**Finding the number of layers at which CdH2O2 (P-3m1) reaches a target ionisation energy**

This section asks which number of layers gives CdH2O2 (P-3m1) an ionisation energy of 4.69 eV, within 0.01 eV, and answers it with optB88-vdW calculations in CP2K. Calculations can be done at 1, 2, 3 and 4 layers and at no other setting.

The search begins at 4 layers, with a result of 4.50 eV. A value that is too low at the outermost setting leaves a single direction open. The search therefore continues with 2 layers and obtains 4.59 eV.

The last step went the right way but not far enough, so the next run is at 1 layer, further on. It gives 4.69 eV. The result lies close enough to 4.69 eV, so the search stops after three runs.